## Search over pressure for the mean nearest-neighbour distance of CaC2 (I4/mmm)

At which pressure does the mean nearest-neighbour distance of CaC2 (I4/mmm) reach 1.69 Å, within 0.01 Å? Calculations with PBEsol in Quantum ESPRESSO 7.5 answer this. The data set covers 0, 5, 10, 15 and 20 GPa and no other settings.

We start at 20 GPa. This gives 1.64 Å. The value so far is too low. Since pressure usually brings the atoms closer together, the next run uses 10 GPa. It gives 1.66 Å. The last two runs give a linear estimate of about −5.0 GPa. The next run is at 0 GPa, the nearest available setting. It gives 1.69 Å. This matches the target of 1.69 Å within the tolerance. The search stops after three runs.